Finding the biaxial strain in the (001) plane that gives ScAlN2 (C2/m) a target band gap

This search looks for the biaxial strain in the (001) plane at which ScAlN2 (C2/m) reaches a band gap of 1.830 eV, within 0.006 eV. I ran the calculations with HSE06 in VASP. The geometries come from a prior relaxation with PBEsol. Only the settings 0, +1, +2 and +3 % are open to me for calculations.

Starting point: 0 %, result 1.910 eV. I started at the end of the available range and got a value that was too high. That leaves only the settings on one side, and I continued with +2 %, which gave 1.843 eV.

The direction was right, the step too small. At +3 % I obtained 1.815 eV. This search stops without a setting that meets the tolerance. The target of 1.830 eV falls between the results of the adjacent settings +2 % and +3 %, and neither is close enough. The best available is +2 %, which gave 1.843 eV. A linear estimate between them places the target at about +2.5 %.